To find the strain along [0001] under uniaxial stress that gives CuI (wurtzite) a volume per atom of 26.844 Å³ within 0.010 Å³, I ran WC calculations in GPAW. The available settings for runs are -0.8, 0, +0.8 and +1.6 %, and no others.

The first setting is -0.8 %. The result is 26.599 Å³. The value so far is too low. Since stretching a crystal usually gives it more volume, the next run was 0 %, which gave 26.684 Å³. From a straight line through the last two points, the target falls at about +1.51 %. At +1.6 %, the nearest setting, the result is 26.851 Å³. This lies within the tolerance of the target, which ends the search.

The table lists every run from the steps above, in order.

```
strain (%),volume per atom (Å³)
-0.8,26.599
0,26.684
1.6,26.851
```